The target is a bulk modulus of 133 GPa, within 5 GPa, and the candidates are 11 crystals that contain carbon. Calculations with PET-MAD-S 1.6 in UPET 0.3.1 are run for one of them at a time.

The table below gives the volume per atom of the candidates, as found in earlier calculations.

| candidate | structure | volume per atom (Å³) |
|---|---|---|
| Si4GeSnC2 | Pm | 16.189 |
| Hf6C5 | C2/m | 13.603 |
| HfTa2Nb2C5 | R-3m | 11.412 |
| WC | wurtzite | 12.541 |
| TiSi2C3 | P6_3mc | 11.228 |
| WSiC2 | Pm | 11.554 |
| Ti4CN2 | I-4m2 | 10.986 |
| ZrTa6C7 | C2/m | 11.360 |
| Si2GeSnC2 | I-4m2 | 15.275 |
| ZrHfCN | P4/mmm | 12.346 |
| Ta4CN3 | Fmm2 | 10.941 |

We are guided by earlier results for crystals that contain carbon, in which those with a larger volume per atom mostly show a lower bulk modulus. We start with Hf6C5, which gives 183 GPa. The result exceeds the target. Next comes Si2GeSnC2, with a larger volume per atom of 15.275 Å³, and it gives 130 GPa. That matches the target of 133 GPa, so this crystal is the one sought.